This section records a search among 11 crystals that contain lead for one with a minimum direct gap of 0.46 eV, within 0.08 eV. Each candidate was calculated in turn with PBE in VASP. I start from the formation energies obtained in earlier calculations, which the table below gives for each candidate.

```
candidate	structure	formation energy (eV/atom)
PbF2	fluorite	-2.3937
CaPb2TeO6	Fm-3m	-1.5281
Mg2Pb3Se2S3	R3m	-0.8139
Ge3PbSe2S2	Imm2	-0.2587
Rb2SnPbCl6	P4/mmm	-1.4598
Pb5SeS4	Immm	-0.5452
Zn3PbTe2Se2	Pm	-0.4704
Cs2GePbBr6	P4/mmm	-1.2795
Hf2TiPb3O9	P4/mmm	-2.4632
Ba2TiPbO6	P4mm	-2.3815
TiSnPb2O6	I4/m	-1.8711
```

For crystals that contain lead, earlier results indicate that a higher formation energy mostly goes with a smaller value of minimum direct gap, and I chose the candidates with this in mind.

The first candidate is Rb2SnPbCl6, and its minimum direct gap comes out as 1.42 eV. Too high, so I looked for a higher formation energy and took Mg2Pb3Se2S3 (−0.8139 eV/atom). The result is 0.84 eV. A straight line through the last two results puts the target at a formation energy of about −0.3907 eV/atom. Of the remaining candidates, Zn3PbTe2Se2 comes closest (−0.4704 eV/atom), and it gives 1.00 eV. The rule of thumb failed for Zn3PbTe2Se2, whose result moved away from the target. The formation energy is not the only factor, so I went on with the search. Since the result is too high, the next candidate has a higher formation energy. I chose Ge3PbSe2S2 (−0.2587 eV/atom), which gives 0.45 eV. This crystal meets the target of 0.46 eV, and I ended the search here.